Search over biaxial strain in the (110) plane for the target maximum zone-centre phonon frequency without LO shift of TiCu (P4/nmm)

For TiCu (P4/nmm), the biaxial strain in the (110) plane is varied until the maximum zone-centre phonon frequency without LO shift equals 253.9 cm⁻¹ within 2.0 cm⁻¹. Each run is an EAM calculation in LAMMPS. Only the settings -3, -1.5, 0, +1.5 and +3 % can be run.

The first run, at 0 %, gives 266.9 cm⁻¹. The result is above the target. A second run at +1.5 % is needed to see which way to go, and it gives 259.2 cm⁻¹. By a linear estimate, the target lies at about +2.5 %. Running at the nearest available setting, +3 %, gives 252.8 cm⁻¹. The result meets the target of 253.9 cm⁻¹ within tolerance. The search ends after three runs.